Searching over strain along [0001] under uniaxial stress for a target maximum zone-centre phonon frequency without LO shift in CuI (wurtzite)

Here we search for one setting. What strain along [0001] under uniaxial stress brings the maximum zone-centre phonon frequency without LO shift of CuI (wurtzite) to 130.29 cm⁻¹? We accept any result within 0.40 cm⁻¹. The runs use VASP with PBE. Keep in mind that we cannot pick any setting we like. Runs exist for -0.8, 0, +0.8 and +1.6 % and nothing else.

Our starting point is 0 %. There the value is 136.38 cm⁻¹. We are too high, and one point says nothing about the slope. Next we run at -0.8 %, and get 139.05 cm⁻¹. Fit a straight line to the last two points. The target falls at roughly +1.82 %. So we run at +1.6 %, the nearest setting. We get 130.30 cm⁻¹. This is close enough to the target of 130.29 cm⁻¹. We stop here.